Exercise: finding a wanted work function among films with (010) faces

The task is to find, among 9 films with (010) faces, a crystal with a work function of 3.3 eV, within 0.1 eV. The work function is computed for one candidate after another, using revPBE in SIESTA.

We already know the mean nearest-neighbour distance for every candidate from earlier calculations. They are collected in the following table.

| candidate | crystal structure | film | mean nearest-neighbour distance (Å) |
|---|---|---|---|
| Nb2CoW2Mo(010) | – | 9 Å, Co at the surface | 2.667 |
| TiMo(010) | Cmmm | 13.9 Å | 2.700 |
| Cu2AgSn(010) | P2_1/m | 8.9 Å | 2.713 |
| Nb2W2MoSi(010) | – | 9 Å, Si at the surface | 2.696 |
| Y2AlSi2Sn(010) | C2/m | 8.3 Å | 2.758 |
| TiVSi4(010) | Amm2 | 3.5 Å | 2.491 |
| Ti3Sn3S2O10(010) | – | 10 Å, S at the surface | 2.056 |
| Ti3Sn3Se2O10(010) | – | 10 Å, Se at the surface | 2.072 |
| TcO2(010) | P2_1/c | 7.1 Å | 1.937 |

For films with (010) faces, earlier results link the mean nearest-neighbour distance to the work function. A larger mean nearest-neighbour distance mostly comes with a smaller work function. The search follows this trend.

A first calculation for TiVSi4(010) yields a work function of 4.4 eV. The result exceeds the target. The next candidate should have a larger mean nearest-neighbour distance. We take Y2AlSi2Sn(010), whose mean nearest-neighbour distance is 2.758 Å, and obtain 3.3 eV. The tolerance is met. We have found the crystal after two runs.